We seek the biaxial strain in the (0001) plane at which In2O3 (R-3c) has a density of 7.011 g/cm³, to within 0.010 g/cm³, and determine it with PBE calculations in VASP. Only a discrete set of settings can be examined here, namely -2, -1, 0, +1 and +2 %.

Starting at 0 %, we find 6.945 g/cm³. It helps here to recall that stretching a crystal usually lowers its density. The value obtained so far is too low, so the next run uses -2 %, on the side this indicates, and yields 7.084 g/cm³. A straight line through the last two runs reaches the target at about -0.9 %. The nearest setting available is -1 %, which gives 7.014 g/cm³. The target of 7.011 g/cm³ is thus met within the tolerance, and the search ends.